PET-OMAD-S calculations in UPET 0.3.1, one candidate at a time, seek a Young's modulus of 111 GPa (within 5 GPa) among 11 crystals of space group P-62m that contain sulfur. Earlier calculations provide the mean nearest-neighbour distance of every candidate, listed below.

```
candidate,mean nearest-neighbour distance (Å)
Hf3Bi2S3,2.6177
Re3Sb2S3,2.4667
Mg6Se5S,2.6717
Re3P2S3,2.3607
Re3Bi2S3,2.4719
Hf3Sb2S3,2.6015
Re3As2S3,2.4294
CsKS2,2.6957
Na2Nb3TeS6,2.5225
Mg6Te3Se2S,2.7621
Mg6SeS5,2.5847
```

Among crystals of space group P-62m that contain sulfur, those with a larger mean nearest-neighbour distance have mostly had a lower Young's modulus in earlier results, and the choice of candidates follows this.

1. The search starts with Mg6SeS5, whose Young's modulus comes out as 103 GPa.
2. The result is too low, so Na2Nb3TeS6 follows, with a smaller mean nearest-neighbour distance of 2.5225 Å. It yields 54 GPa.
3. Na2Nb3TeS6 moved the result away from the target, so the mean nearest-neighbour distance is not the only factor. The search continues. Since the value is too low, the search moves to a smaller mean nearest-neighbour distance: Re3P2S3 (2.3607 Å), giving 182 GPa.
4. The last two results, joined by a straight line, reach the target at a mean nearest-neighbour distance of about 2.4504 Å. Of the remaining crystals, Re3Sb2S3 with 2.4667 Å is closest. It gives 174 GPa.
5. Too high, hence a larger mean nearest-neighbour distance. Re3Bi2S3, at 2.4719 Å, gives 108 GPa.

After five runs, Re3Bi2S3 meets the target with 108 GPa.